For ZrTiSi4 (Pmmn), the density should come to 4.336 g/cm³, within 0.010 g/cm³, and the task is to find the biaxial strain in the (010) plane that does this. Calculations are made with r2SCAN in VASP 6.6.1. For reference, the settings that can be run are 0, +1, +2 and +3 %. Values in between cannot be computed directly.

The first run, at 0 %, gives 4.494 g/cm³. So far the result is too high. It is known that stretching a crystal usually lowers its density. That points to +2 % as the next setting, and it gives 4.362 g/cm³. Still short of the target in the same direction. The run at +3 % gives 4.297 g/cm³. Between +2 % and +3 % the result passes the target of 4.336 g/cm³, but neither of these two neighbouring settings lands within the tolerance. The nearest result is 4.362 g/cm³, from +2 %. A straight-line estimate puts the target at about +2.4 %.